Calculations with r2SCAN (shifted to the evGW0@PBEsol gap) in VASP 6.6.1 are used to find out at which strain along [11-20] under uniaxial stress the onset of strong absorption of SrBi2O6 (P-31m) equals 3.539 eV, within 0.010 eV. Only the following settings are available for runs: 0, +1, +2 and +3 %.

We begin at 0 % and obtain 3.666 eV. The result at the extreme setting exceeds the target, which leaves settings on a single side. Of these, +2 % is the next to run, and it returns 3.568 eV. Drawing a straight line through the last two results, we expect the target near +2.6 %. We run at +3 %, the closest setting available, and obtain 3.514 eV. The available settings +2 % and +3 % are neighbours, and the target of 3.539 eV lies between their results, yet neither result is within the tolerance. The closest of the two is +3 %, with 3.514 eV. A straight line between the two results reaches the target at about +2.5 %.